The task is to find a crystal among 12 crystals of space group I4/mmm that contain carbon whose electron–phonon coupling constant is 0.28. A deviation of 0.02 is allowed. We calculate one candidate after another with PBEsol in the unnamed plane-wave code.

The table below lists the Drude plasma energy of each candidate from earlier calculations.

\begin{tabular}{lr}
\hline
candidate & Drude plasma energy (eV) \\
\hline
Ti2VCN2 & 5.76 \\
Ti3C2N & 5.24 \\
TiTa2C3 & 6.75 \\
Hf2TiC3 & 3.17 \\
LuNi2B2C & 4.68 \\
Zr2HfC3 & 3.05 \\
Zr3C2N & 5.26 \\
Hf3C2N & 5.68 \\
Ti2VC3 & 4.47 \\
Ti3CN2 & 6.27 \\
YNi2B2C & 4.58 \\
HfTi2CN2 & 6.23 \\
\hline
\end{tabular}

We know something about crystals of space group I4/mmm that contain carbon from earlier results. Their Drude plasma energy and electron–phonon coupling constant mostly rise together. So a candidate with a higher Drude plasma energy likely has a larger electron–phonon coupling constant.

The first candidate is HfTi2CN2. Its electron–phonon coupling constant comes out as 0.78. The last result is too high. We therefore try Hf2TiC3, whose Drude plasma energy of 3.17 eV is lower. This gives 0.21. This is too low. So we pick a crystal with a higher Drude plasma energy: Ti2VC3, with 4.47 eV. It gives 0.61. Look at the range of Drude plasma energy that the search points to. It runs from 3.17 eV to 4.47 eV. This range follows from the results so far and from the rule that guided the search. None of the remaining candidates lies in it. Of all crystals tried in the three runs, Hf2TiC3 came nearest, at 0.21. So the search ends without finding the wanted crystal.